The target is a mean nearest-neighbour distance of 2.6108 Å, with a tolerance of 0.0200 Å, among 11 crystals of space group Cm. Each candidate is calculated in turn with MACE-MPA-0+D3(BJ) in MACE. Already available for all candidates is the mean atomic mass, given in this table.

| candidate | mean atomic mass (u) |
|---|---|
| Al5GaAs4P2 | 47 |
| Al2In3As5 | 77 |
| KLaC2O6 | 30 |
| W2SeS3 | 90 |
| Ga5InAs5P | 72 |
| Ga4N3Cl3 | 43 |
| In2SeS | 85 |
| MgCd2HgSe4 | 96 |
| Mo3Te2S4 | 75 |
| Ba2SrTi3O9 | 43 |
| Pt2SnSe3S3 | 94 |

Guided by earlier results for crystals of space group Cm, the search assumes that a higher mean atomic mass mostly means a larger mean nearest-neighbour distance.

1. For Ga5InAs5P, the first candidate, the result is 2.4451 Å.
2. That is too low, so a crystal with a higher mean atomic mass comes next: In2SeS, with 85 u. It gives 2.5660 Å.
3. Drawing a straight line through the last two points, the target lies near a mean atomic mass of 90 u. The closest candidate left is W2SeS3, at 90 u, with a result of 2.4256 Å.
4. The result for W2SeS3 moved away from the target, against the rule of thumb, so mean atomic mass is not all that counts. The search goes on. Since the value is below the target, a candidate with a higher mean atomic mass is chosen: MgCd2HgSe4, at 96 u. Its result is 2.6098 Å.

This is the crystal that was looked for, so the search ends here.